Among 8 crystals that contain gallium, a crystal is sought whose maximum zone-centre phonon frequency without LO shift equals 434 cm⁻¹ to within 10 cm⁻¹. Candidates are calculated one after the other with PET-OMAD-S in UPET.

The table below gives, for each candidate, the mean nearest-neighbour distance from earlier calculations.

| candidate | structure | mean nearest-neighbour distance (Å) |
|---|---|---|
| Al3GaAs2N2 | Fmm2 | 2.0879 |
| AlGaSbAs | R3m | 2.5056 |
| AlGa2P3 | Cc | 2.3577 |
| Ga2In3P5 | I-4m2 | 2.4432 |
| GaAs | Pa-3 | 2.4306 |
| ScAl2GaN4 | P3m1 | 1.9295 |
| GaIn3Cd2O8 | R-3m | 2.1014 |
| Al6GaBAs8 | P-42m | 2.3482 |

Within crystals that contain gallium, earlier results show a lower maximum zone-centre phonon frequency without LO shift mostly accompanying a larger mean nearest-neighbour distance, which guides the selection.

The first crystal calculated is Ga2In3P5, with the result 349 cm⁻¹. Since the value is too low, a candidate with a smaller mean nearest-neighbour distance follows, namely Al6GaBAs8 with 2.3482 Å. The calculation gives 536 cm⁻¹. A straight line through the last two results puts the target at a mean nearest-neighbour distance of about 2.4000 Å. Of those left, GaAs comes nearest (2.4306 Å), and it gives 240 cm⁻¹. A straight line through the last two results puts the target at a mean nearest-neighbour distance of about 2.3766 Å. Of the remaining candidates, AlGa2P3 comes nearest (2.3577 Å), and it gives 428 cm⁻¹. Having reached the target after four runs, the search ends with this crystal.